To find a band gap of 5.0 eV, within 0.2 eV, among 15 crystals of four elements, I ran HSE06@PBE calculations in GPAW 26.7.0 for one candidate after another. Structural relaxation was carried out separately, with PBEsol, prior to these calculations.

For guidance, the table gives the known mean atomic mass of every candidate.

```
candidate   structure  mean atomic mass (u)
AlAgSeS           P-4                    61
Mg3CdTe3Se       Pmm2                    81
BaSrW2O8          I-4                    60
Li3NbTe3S         R3m                    66
BiSbTe2Se          Cm                   133
Li2GePbSe4        I-4                    76
Li2NbAsO6          R3                    28
AlIn3As2P2       Fmm2                    73
LiNbZnO4       P4_122                    33
Rb2KTaO8        I-42m                    43
Sr2GaSbO6        I4/m                    46
TaInGe2O6      P4/mmm                    54
LaYSi2O7           C2                    36
NaTl2RhF6       Fm-3m                    65
Ba2TaBiO6        Pmm2                    76
```

The choice of the next candidate is guided by earlier results for crystals of four elements, in which a higher mean atomic mass mostly coincided with a smaller band gap. For the first candidate, Mg3CdTe3Se, the band gap comes out as 2.5 eV. Too low, so Sr2GaSbO6 was next, as its mean atomic mass of 46 u is lower. The result was 3.1 eV. That is too low, so the next candidate should have a lower mean atomic mass: Li2NbAsO6, at 28 u. It gave 4.9 eV. This crystal is therefore the one that was sought.